Finding the strain along [110] under uniaxial stress that sets the volume per atom of ZrO2 (P4_2/nmc)

Question: at which strain along [110] under uniaxial stress does the volume per atom of ZrO2 (P4_2/nmc) reach 11.61 Å³, within 0.01 Å³? We answer this with PBE calculations in the unnamed plane-wave code. The list of possible settings is fixed: -0.5, 0, +0.5 and +1 %. Runs at other settings are not possible.

The first run, at 0 %, gives 11.54 Å³. The last result is too low. The relevant physics is that stretching a crystal usually gives it more volume. +0.5 % lies on the side this suggests. Its result is 11.58 Å³. Drawing a straight line through the last two results gives about +0.87 %. The next run is at +1 %, the nearest option. The result is 11.61 Å³. That is within the tolerance of the target. The search ends here.